**Finding the share of Mg replaced by Cd that gives MgZnO2 (P3m1) a chosen volume per atom**

Which share of Mg replaced by Cd gives MgZnO2 (P3m1) a volume per atom of 13.76 Å³, to within 0.10 Å³? SevenNet-l3i5 runs in SevenNet settle this. Only the settings 0, 33.3, 66.7 and 100 % are available for runs.

A first run at 33.3 % yields 13.02 Å³.

The result falls short of the target. A second run, at 66.7 %, shows the direction and gives 13.82 Å³. That is within the tolerance. The search stops here, after two runs.